Biaxial strain in the (001) plane as a control on the density of ZrPt3Si2Ge2 (Pm)

We ask at which biaxial strain in the (001) plane the density of ZrPt3Si2Ge2 (Pm) reaches 10.68 g/cm³, within 0.02 g/cm³, and answer this with calculations using r2SCAN in VASP. Runs are available at -2, -1, 0, +1 and +2 % and at no other settings.

The search starts at +1 %, where the result is 10.61 g/cm³.

The current result is too low, and stretching a crystal usually lowers its density. The next run therefore uses 0 % and yields 10.69 g/cm³.

The value now falls within the tolerance, which ends the search after two runs.